The question is at which pressure the lattice parameter b of SiGeSn2O8 (Cmmm) reaches 6.4045 Å, within 0.0040 Å. Calculations with PBEsol in VASP 6.6.1 answer it. No settings other than 0, 2, 4 and 8 GPa were accessible to the calculations.

Starting at 0 GPa, the result is 6.4912 Å.

It is known that pressure usually shortens the lattice parameters. As the current value is too high, the next run uses 4 GPa and gives 6.4448 Å.

A straight line through the last two runs reaches the target at about 7.5 GPa. The nearest available setting, 8 GPa, gives 6.4030 Å.

With this value inside the tolerance, no further runs are needed.